## Among films that contain tin, a crystal with the wanted surface energy

Which of 11 films that contain tin has a surface energy of 2.16 J/m², within 0.06 J/m²? To answer this, we run LDA calculations in CP2K 2026.2, one candidate at a time. The following table shows the mean nearest-neighbour distance of the candidates, which earlier calculations provide.

```
candidate       crystal structure    film  mean nearest-neighbour distance (Å)
Ni3Sn2Bi2(001)               C2/m  15.6 Å                                2.558
Ni3Sn(0001)              P6_3/mmc   8.4 Å                                2.474
Si2Ge2SnC(010)               Imm2   3.8 Å                                2.250
Sn2SeS(100)                Pmn2_1   8.2 Å                                2.592
Sn2TeSe(100)                 C2/m  21.3 Å                                2.923
MgSnN2(11-20)                 R3m   6.8 Å                                1.980
CdSnAs2(11-20)               R-3m   6.0 Å                                2.660
SnC(11-20)                   R-3m   3.5 Å                                1.750
Ge2SnN4(010)               P2_1/m   8.0 Å                                1.808
SnSiO4(100)                Pmn2_1   4.4 Å                                1.723
NiSn(010)                    Pnma   9.5 Å                                2.474
```

For films that contain tin, earlier results link a larger mean nearest-neighbour distance to a lower surface energy in most cases, and this guides the choice.

For the first candidate, Si2Ge2SnC(010), we obtain 0.95 J/m².

Since the last value is too low, the next candidate is SnSiO4(100), with a smaller mean nearest-neighbour distance of 1.723 Å. We obtain 2.18 J/m².

That is close enough to 2.16 J/m², and the search ends with this crystal.